The target is a volume per atom of 15.94 Å³ for BaPbO3 (Imma), with a tolerance of 0.01 Å³. The strain along [100] under uniaxial stress is varied between runs, each calculated with r2SCAN in VASP. At settings other than -0.5, 0, +0.5 and +1 %, no runs could be done.

The search begins at 0 %, where the result is 15.85 Å³. The current result is too low, and stretching a crystal usually gives it more volume. This fixes the side on which the next setting is chosen. At +1 % the calculation gives 15.93 Å³. The result therefore agrees with the target of 15.94 Å³ within the tolerance, and no further run is needed.